The question is which biaxial strain in the (111) plane brings the mean nearest-neighbour distance of HgSe (zinc blende) to 2.691 Å, within 0.002 Å. Runs with r2SCAN in the unnamed plane-wave code are used to find it. Each calculation must use one of the settings -2.4, -1.2, 0, +1.2 and +2.4 %. Settings outside this list are not available.

The search begins at 0 %, which gives 2.678 Å. The value obtained so far was too low. It is known that stretching a crystal usually moves its atoms apart. The next run therefore used +1.2 %, on the side this points to. It gave 2.687 Å.

The result moved toward the target without reaching it. A run further along, at +2.4 %, gives 2.692 Å. The result meets the target of 2.691 Å within the tolerance. No further run is needed, and the search ends after three runs. Interpolation between the calculated points gives about +2.16 % for exactly 2.691 Å.

All runs are collected in the following table. They appear in the order in which they were carried out.

| strain (%) | mean nearest-neighbour distance (Å) |
|---|---|
| 0 | 2.678 |
| 1.2 | 2.687 |
| 2.4 | 2.692 |